The question is which of 11 crystals of four elements has a formation energy of -2.663 eV/atom, to within 0.100 eV/atom. To answer it, we calculate the formation energy candidate by candidate, using PBE in GPAW.

The table below lists the mean nearest-neighbour distance for each candidate, taken from earlier calculations.

| candidate | mean nearest-neighbour distance (Å) |
|---|---|
| Ca3Ag3AsP2 (P-6) | 2.78 |
| KNb2BiO6 (P4/mmm) | 2.18 |
| BaHg2SnSe4 (I222) | 2.73 |
| SrTi2SnO6 (P4/mmm) | 2.13 |
| ZrNb3Mo2N6 (P3m1) | 2.21 |
| Zn2GePbO6 (R3) | 1.98 |
| TaNbAsP (Pmn2_1) | 2.56 |
| Sr2HfSnO6 (Fm-3m) | 2.23 |
| GeSb2Te2S2 (Imm2) | 2.61 |
| LaMg2TaO6 (C2/m) | 2.03 |
| Zn2SiGeAs4 (I-4) | 2.43 |

For crystals of four elements, a larger mean nearest-neighbour distance mostly goes with a higher formation energy, as earlier results show. That helps us decide which candidate to try. Our first candidate, BaHg2SnSe4, gives -0.709 eV/atom. We are above the target, which points to a smaller mean nearest-neighbour distance. The next candidate is KNb2BiO6, with a mean nearest-neighbour distance of 2.18 Å, and it gives -2.097 eV/atom. To bring the value down, we go to a crystal with a smaller mean nearest-neighbour distance: LaMg2TaO6, at 2.03 Å. This gives -2.816 eV/atom. With a straight line through the last two results, the target should be at a mean nearest-neighbour distance of about 2.06 Å. Nearest to that among the rest is SrTi2SnO6, at 2.13 Å, which gives -2.640 eV/atom. We have found our crystal, so the search is finished.